# Picking a crystal from the oxygen-doped crystals that contain nitrogen by its substitution energy

I want to find which of 14 oxygen-doped crystals that contain nitrogen has a substitution energy of -2.3 eV, within 0.1 eV. I calculate the substitution energy for one candidate at a time with r2SCAN in the unnamed plane-wave code. Listing the change in volume per atom of each candidate, taken from calculations done before:

```
candidate    crystal structure                                                            defect  change in volume (%)
Ti6CN5                    C2/m                                         O-doped, cell of 24 atoms                   0.3
Zr2CN                     Pmmm  O-doped, +3% biaxial strain in the (100) plane, cell of 32 atoms                   0.0
AlGa5P3N3                 P3m1                                         O-doped, cell of 36 atoms                   2.2
Hf4InN3               P6_3/mmc                                         O-doped, cell of 48 atoms                   0.1
Li4HN                   I4_1/a                                         O-doped, cell of 24 atoms                  -0.5
Si3N4                   P6_3/m                                         O-doped, cell of 28 atoms                   1.0
Hf5N4                     R-3m                                         O-doped, cell of 36 atoms                   0.1
SiGe5N8                     Cc                                         O-doped, cell of 28 atoms                   1.9
Ti2CN                     R-3m                                         O-doped, cell of 28 atoms                   0.3
Sc4In3N7                  C2/m                                         O-doped, cell of 28 atoms                   0.0
Sc2GaIn2N5                  Cm                                         O-doped, cell of 30 atoms                   0.8
Sr6GaN5               P6_3/mcm                                         O-doped, cell of 24 atoms                   0.0
Ca3LiMgB3N6               R-3m                                         O-doped, cell of 28 atoms                   0.4
VRuN                     I-4m2                                         O-doped, cell of 30 atoms                   0.3
```

From what I have seen before for oxygen-doped crystals that contain nitrogen, the change in volume per atom and the substitution energy tend to rise together. I pick candidates on that basis.

Candidate 1 is O-doped Ca3LiMgB3N6. Result: -1.5 eV. To bring the value down I chose O-doped Zr2CN, whose change in volume per atom of 0.0 % is smaller. Its result is -1.8 eV. That is too high, so next is a crystal with a smaller change in volume per atom: O-doped Li4HN, at -0.5 %. It gives -2.3 eV. This is within tolerance, so the search ends here after three runs.